### Search for the biaxial strain in the (0001) plane at which Pb3TeSeS (P3m1) reaches a set volume per atom

The question is at which biaxial strain in the (0001) plane the volume per atom of Pb3TeSeS (P3m1) reaches 27.576 Å³, within 0.040 Å³. I answer it with LDA calculations in VASP. The set of settings I can compute is fixed to -3, -2, -1 and 0 %, and no other setting can be checked.

I start at 0 %. The result is 28.309 Å³.

The last run left the value too high. Given that stretching a crystal usually gives it more volume, the next setting should be -1 %. With it I get 28.059 Å³.

A straight line through the last two runs reaches the target at about -2.9 %. The nearest available setting is -3 %, which gives 27.563 Å³.

That meets the target of 27.576 Å³ within the tolerance, and the search ends after three runs.

Below, the runs described in this protocol are given in the order in which I made them.

```
strain (%),volume per atom (Å³)
0,28.309
-1,28.059
-3,27.563
```